The search determines the pressure at which the density of CaCl2 (rutile) reaches 2.39 g/cm³ to within 0.03 g/cm³, using r2SCAN calculations in VASP. The runs are restricted to 0, 1.5, 3 and 6 GPa.

The search starts at 0 GPa, with 2.15 g/cm³. The value so far is too low. Since pressure raises the density, the next run uses 1.5 GPa, which gives 2.24 g/cm³.

A linear estimate places the target at about 4.0 GPa. The run at the nearest setting, 3 GPa, yields 2.31 g/cm³. By a straight line through the two latest runs, the target lies at about 4.7 GPa, so 6 GPa is next, giving 2.44 g/cm³. No available setting reaches the target of 2.39 g/cm³. The neighbouring settings 3 GPa and 6 GPa give results on either side of it, but neither lies within the tolerance. The closest is 6 GPa, with 2.44 g/cm³, and a straight line between the two results reaches the target at about 4.8 GPa.

The runs are tabulated below in order of execution.

```
pressure (GPa)  density (g/cm³)
0                          2.15
1.5                        2.24
3                          2.31
6                          2.44
```